# Worked example: tuning the density of In2AsP (P-4m2) through the pressure

For In2AsP (P-4m2), we look for the pressure at which the density comes to 5.01 g/cm³, allowing a deviation of 0.02 g/cm³. Each run uses PBE in GPAW 26.7.0. Calculations are available only at the following settings: 0, 1, 2 and 4 GPa.

We begin at 1 GPa and obtain 5.10 g/cm³.

Physics tells us that pressure raises the density. With the current value too high, the search moves to 0 GPa, which gives 5.01 g/cm³. Since this result is within the tolerance of the target, no further run is needed.